At which biaxial strain in its plane does the mean nearest-neighbour distance of Bi2S3 (single layer) reach 2.773 Å, give or take 0.002 Å? Calculations with r2SCAN in VASP 6.6.1 can answer that. Only -2, -1, 0, +1 and +2 % are available as settings for the runs.

To begin with, a run at 0 % gives 2.781 Å. The value so far is too high. Since stretching a crystal usually moves its atoms apart, the next setting to try is -1 %, which gives 2.773 Å. That is close enough, and the search ends.